We determine the pressure for which the band gap of ScInN2 (R-3m) equals 3.003 eV within 0.020 eV, and we do so by running G0W0@PBE calculations in VASP. Before these calculations, we relax the crystal structures with PBE. The calculations are possible at 0, 2, 4, 6 and 8 GPa and at no other setting.

We begin with a run at 0 GPa, which gives 2.663 eV.

I start at one end of the range, and the result falls short. This leaves settings on one side only. With 4 GPa, the value becomes 2.851 eV.

We fit a straight line to the last two runs and find the target at roughly 7.2 GPa. Running at 8 GPa, the nearest available setting, gives 3.010 eV.

Since the value is within the tolerance, the search ends.